## Share of Cd replaced by Zn needed for a given lattice parameter a of CdO (rock salt)

This search looks for the share of Cd replaced by Zn at which CdO (rock salt) has a lattice parameter a of 4.618 Å, within 0.020 Å. Each run uses PBEsol in the unnamed plane-wave code. Runs are available only at 0, 25, 50, 75 and 100 %.

Run one is at 0 % and gives 4.690 Å. The starting setting was the most extreme one available. Its value exceeded the target. Settings on the far side do not exist, so the search moved the other way. With 50 %, the value is 4.514 Å. From a straight line through the last two runs, the target lies at about 20 %. At 25 %, the nearest setting, the result is 4.608 Å. The search finished after three runs. The last result is within the tolerance.